# Finding the strain along [010] under uniaxial stress at which Ru2SiGe (P2_1) reaches a target density

In this protocol the strain along [010] under uniaxial stress is varied until the density of Ru2SiGe (P2_1), calculated with PBE in VASP, matches 8.963 g/cm³ within 0.004 g/cm³. Only the settings -1.6, -0.8, 0, +0.8 and +1.6 % are admissible in the runs, which means that the search proceeds over these values alone.

We begin at -0.8 %, where the calculation yields 9.023 g/cm³. As the current result is too high and stretching a crystal usually lowers its density, the search continues on the side this indicates, with 0 %. That run gives 9.003 g/cm³. From a straight line through the last two points, the target should lie at about +1.60 %. The closest setting that can be used is +1.6 %, which yields 8.962 g/cm³. With this value inside the tolerance, the search is complete after three runs.

The following table gives every run of the procedure in the sequence in which it was performed.

| strain (%) | density (g/cm³) |
|---|---|
| -0.8 | 9.023 |
| 0 | 9.003 |
| 1.6 | 8.962 |